Screening crystals of four elements for a chosen value of band gap

I want to find which of 12 crystals of four elements has a band gap of 2.29 eV, within 0.20 eV. I calculate the band gap one candidate at a time with PBE0@PBE in GPAW 26.7.0. The geometries come from an earlier relaxation with PBE. Below are the candidates with their known mean atomic mass.

| candidate | structure | mean atomic mass (u) |
|---|---|---|
| MgZnCd2O4 | Pm | 47 |
| NaLaZr2O6 | I-42m | 44 |
| Ca2HfSnO6 | Fm-3m | 47 |
| K2TaNbO6 | Imm2 | 45 |
| SiGeSn2O8 | C2 | 39 |
| Na2Ag2BrCl3 | Pmm2 | 56 |
| Sr2Hf3PbO9 | P4/mmm | 71 |
| Y4AsClO4 | P2/m | 53 |
| ZnCdHgS3 | P3m1 | 79 |
| Hf2SnPbO6 | Amm2 | 78 |
| LaAl2BiO6 | I-42m | 50 |
| ZnHgPb6Se8 | P2/m | 134 |

The choice is guided by earlier results for crystals of four elements, where a higher mean atomic mass has mostly come with a smaller band gap. I start with Hf2SnPbO6, which gives 4.02 eV. The result is too high. Next is ZnHgPb6Se8, whose mean atomic mass is higher at 134 u, and it gives 1.89 eV. The result is too low. Next is ZnCdHgS3, whose mean atomic mass is lower at 79 u, and it gives 2.08 eV. The search did not reach 2.29 eV. Based on what I have computed and on the rule behind the search, the mean atomic mass should be somewhere between 78 u and 79 u. None of the untested candidates lies in that range. My closest result is 2.08 eV, which I obtained for ZnCdHgS3.